The search is for a crystal among 10 crystals of three elements whose elastic constant C11 is 65 GPa within 10 GPa. Calculations with PBEsol in the unnamed plane-wave code are done for one candidate at a time.

The following table lists the previously calculated volume per atom of each candidate.

| candidate | structure | volume per atom (Å³) |
|---|---|---|
| ZrTaC2 | P-3m1 | 11.8 |
| TiAl2Pt | Heusler | 14.8 |
| Nb2Co3Mo | R-3m | 13.3 |
| MgHgS2 | I-42d | 23.8 |
| TaVC2 | P4/mmm | 10.0 |
| AlIn2N3 | P6_3mc | 13.8 |
| InFeCo2 | Heusler | 12.7 |
| ZrAlNi2 | P6_3/mmc | 14.3 |
| GaIn5N6 | P31m | 14.7 |
| NbRhIr2 | P4/mmm | 14.5 |

Previous results on crystals of three elements were used as a guide. For these, a larger volume per atom has mostly been accompanied by a lower elastic constant C11.

1. For ZrTaC2, taken as the first candidate, 548 GPa is obtained.
2. To bring the result down, MgHgS2 was tried, having a larger volume per atom of 23.8 Å³. It gives 70 GPa.

For MgHgS2, 70 GPa is obtained, close enough to 65 GPa, so the search ends after two runs.